The question is which of 14 crystals of four elements has a mean nearest-neighbour distance of 1.81 Å, to within 0.03 Å. The mean nearest-neighbour distance is calculated for one candidate at a time with PBE in Quantum ESPRESSO.

The mean atomic mass is available for all the candidates, as follows.

```json
[
  {"candidate": "FeCoNiPd", "structure": "Pmm2", "mean atomic mass (u)": 69.97},
  {"candidate": "Zn6Te2Se3S", "structure": "P3m1", "mean atomic mass (u)": 76.37},
  {"candidate": "Al3GaAsP3", "structure": "Pmm2", "mean atomic mass (u)": 39.81},
  {"candidate": "HfTiTaN3", "structure": "Imm2", "mean atomic mass (u)": 74.89},
  {"candidate": "TaAlCoCu", "structure": "P4mm", "mean atomic mass (u)": 82.60},
  {"candidate": "Sr2NbRuO6", "structure": "P4/mmm", "mean atomic mass (u)": 46.52},
  {"candidate": "Hf2Ti2NbC5", "structure": "R3m", "mean atomic mass (u)": 60.57},
  {"candidate": "Hf2TiPb3O9", "structure": "P4/mmm", "mean atomic mass (u)": 78.03},
  {"candidate": "Ba2TiNbO6", "structure": "Fm-3m", "mean atomic mass (u)": 51.14},
  {"candidate": "ZrSiN2O", "structure": "Cc", "mean atomic mass (u)": 32.66},
  {"candidate": "LuYAl2O6", "structure": "P4/mmm", "mean atomic mass (u)": 41.38},
  {"candidate": "Ca2SeSO6", "structure": "Pmn2_1", "mean atomic mass (u)": 28.72},
  {"candidate": "Li2TaPO6", "structure": "R3", "mean atomic mass (u)": 32.18},
  {"candidate": "Mn9AgIr2N3", "structure": "P-3m1", "mean atomic mass (u)": 68.58}
]
```

Among crystals of four elements, a higher mean atomic mass has mostly gone with a larger mean nearest-neighbour distance in earlier results. The search uses this as a guide. The calculation for TaAlCoCu, the first candidate, gives 2.53 Å. Above target, hence a candidate with a lower mean atomic mass: Li2TaPO6, with 32.18 u, giving 1.80 Å. That matches the target of 1.81 Å. Search closed after two runs.